Problem: 13 crystals of three elements are candidates for an effective electron mass of 0.22 mₑ, within 0.03 mₑ. We calculate them one by one with r2SCAN+D3(BJ) in VASP 6.6.1. Below, band gap for each candidate, taken from earlier calculations.

```
candidate                  band gap (eV)
GaIn3Se4 (P3m1)                    0.781
Bi2Te2S (R-3m)                     0.583
HgSnSe2 (R3m)                      0.381
Sb6Te7Se2 (C2/m)                   0.338
Hg2TeO4 (P2/c)                     0.765
TiGeTe6 (C2/m)                     0.382
BiTeF (P6_3mc)                     1.282
GaSeBr7 (Pc)                       2.407
CsCaF3 (cubic perovskite)          8.061
Li3AgCl4 (Pm-3m)                   2.288
ZrPt2S6 (P-31m)                    1.201
MgSn3O4 (P4mm)                     1.165
SbSI (Pnma)                        1.900
```

Use the trend found earlier for crystals of three elements: a larger band gap mostly means a larger effective electron mass. Candidate 1 is GaSeBr7, which gives 1.68 mₑ. To bring the value down, we choose a smaller band gap. Sb6Te7Se2 has 0.338 eV and gives 0.13 mₑ. The last two results, on a straight line, meet the target at a band gap of about 0.458 eV. Nearest among those left: TiGeTe6, 0.382 eV, giving 0.24 mₑ. This is the crystal sought, found after three runs.